We search 9 crystals that contain cadmium for an effective electron mass of 0.385 mₑ, with a tolerance of 0.010 mₑ, calculating one candidate at a time with PBEsol in VASP 6.6.1. Earlier calculations give the minimum direct gap of each candidate, as listed in the table below.

| candidate | structure | minimum direct gap (eV) |
|---|---|---|
| In2CdSe4 | Aem2 | 0.65 |
| ZnCd2Te2Se | P3m1 | 0.34 |
| Zn3Cd3Te5Se | Cm | 0.31 |
| ZnCd6S7 | Cm | 1.09 |
| Mg3CdO4 | Pm-3m | 3.01 |
| Zn3BeCd3Se7 | R3m | 0.79 |
| RbKCd2F6 | P4/mmm | 4.56 |
| CdSi2SnO7 | C2 | 2.96 |
| MgZnCd4S6 | P3m1 | 1.34 |

Previous work on crystals that contain cadmium shows that a larger minimum direct gap mostly comes with a larger effective electron mass, which gives us a sensible order in which to try the candidates.

Our first candidate, ZnCd6S7, gives 0.119 mₑ.

This is too low, so the next candidate should have a larger minimum direct gap: Mg3CdO4, with 3.01 eV. It gives 0.253 mₑ.

Since the value is too low, we try RbKCd2F6, whose minimum direct gap is larger at 4.56 eV. The result is 0.431 mₑ.

Over three runs, no crystal matched. Taking the results and the search rule together, the minimum direct gap of the crystal sought ought to lie between 3.01 eV and 4.56 eV. No candidate left untried has a value in that range, so the search ends here. The best result was 0.431 mₑ, for RbKCd2F6.